At which pressure does the Fermi velocity of ZnPt2Sn (F-43m) come to 7.001 ×10⁵ m/s, within 0.060 ×10⁵ m/s? We settle this by calculations with PBEsol in VASP. Calculations are available only at the following settings: 0, 4, 8, 12 and 16 GPa.

The search opens with a run at 0 GPa, which gives 6.831 ×10⁵ m/s. The opening run was placed at the edge of the range of settings. Its result fell short of the target, which leaves only the settings on one side to explore. Moving to 4 GPa gives 7.024 ×10⁵ m/s. With that, the target is met within the tolerance, and the search ends.